The question is at which strain along [001] under uniaxial stress the mean nearest-neighbour distance of Al3InAs4 (Cm) reaches 2.4776 Å, to within 0.0006 Å. We answer it by calculation with SevenNet-l3i5+D3(BJ) in SevenNet. It is worth stating the constraint explicitly: the only settings available for runs are -2, -1, 0, +1 and +2 %.

Starting at 0 %, we find 2.4748 Å.

The value so far is too low. Since stretching a crystal usually moves its atoms apart, the next setting should lie on the side this indicates, and so we take +1 %, which gives 2.4776 Å.

With this the target of 2.4776 Å is reached within the tolerance, and the search ends after two runs.